Among 12 crystals of space group Immm, the task is to find one with a volume per atom of 31.6 Å³, within 1.0 Å³. The volume per atom is calculated with PBE in VASP 6.6.1, one candidate at a time. Each candidate's mean atomic mass is already available and is shown in the table below.

| candidate | mean atomic mass (u) |
|---|---|
| Tl | 204.4 |
| CaPb2F6 | 63.2 |
| NaB5 | 12.8 |
| Os2Mo | 158.8 |
| Si4B | 24.6 |
| Nd3Si2I | 102.6 |
| MgH2 | 8.8 |
| PdCl4 | 49.6 |
| KNbO2 | 41.0 |
| Au2S2O | 94.8 |
| In3Sb | 116.6 |
| RbBr | 82.7 |

Among crystals of space group Immm, a higher mean atomic mass has mostly gone together with a larger volume per atom in earlier results, and the search uses this to choose the next candidate. The search begins with NaB5. Its volume per atom is 8.6 Å³. The result is below the target. We therefore move to a crystal with a higher mean atomic mass, namely In3Sb (116.6 u), which gives 28.2 Å³. That is too low. A candidate with a higher mean atomic mass is needed, so Os2Mo (158.8 u) comes next and gives 14.9 Å³. Against expectation, Os2Mo lies further from the target. The mean atomic mass alone does not decide the outcome, so the search goes on. Since the value is too low, the next choice is Tl, with a higher mean atomic mass of 204.4 u. The result is 31.4 Å³. This is the crystal the search was looking for.